The question is which of 8 crystals of the Cu3Au type that contain ruthenium has a bulk modulus of 187 GPa, within 6 GPa. It is answered by calculating the bulk modulus of the candidates one by one, with MACE-MPA-0 in MACE. For each candidate, the formation energy has been calculated before. The values are as follows.

| candidate | formation energy (eV/atom) |
|---|---|
| TaRu3 | −0.19 |
| Ag3Ru | 0.51 |
| NbRu3 | −0.11 |
| VRu3 | −0.07 |
| Pd3Ru | 0.21 |
| PtRu3 | 0.08 |
| Co3Ru | 0.15 |
| RhRu3 | 0.09 |

Among crystals of the Cu3Au type that contain ruthenium, a higher formation energy has mostly been found together with a lower bulk modulus in earlier results. The search is guided by this rule.

1. To begin with, the bulk modulus of VRu3 is calculated. It is 262 GPa.
2. This result is too high, so a crystal with a higher formation energy is chosen next: Co3Ru, whose formation energy is 0.15 eV/atom. It gives 207 GPa.
3. A linear estimate from the last two results gives a formation energy of about 0.23 eV/atom for the target. Among those left, Pd3Ru is nearest with 0.21 eV/atom. It gives 183 GPa.

Since the result is close enough to the target, 187 GPa, this crystal is taken as the answer.